We want to find the shear strain between [001] and [110] at which GaAs (zinc blende) has a maximum zone-centre phonon frequency without LO shift of 267.9 cm⁻¹, give or take 0.4 cm⁻¹. The runs use HSE06 in the unnamed code. For this question the available settings are 0, +2.25, +4.5 and +6.75 %. Intermediate values cannot be run.

We start at +6.75 % and obtain 276.5 cm⁻¹. Because the first run already sat at the end of the range and came out too high, every remaining setting lies on one side of it. We therefore continued with +2.25 % and obtained 270.9 cm⁻¹.

From the last two runs, a linear estimate gives about −0.2 %. At 0 %, the nearest available setting, the result is 267.6 cm⁻¹. This is within the tolerance, so the search ends here.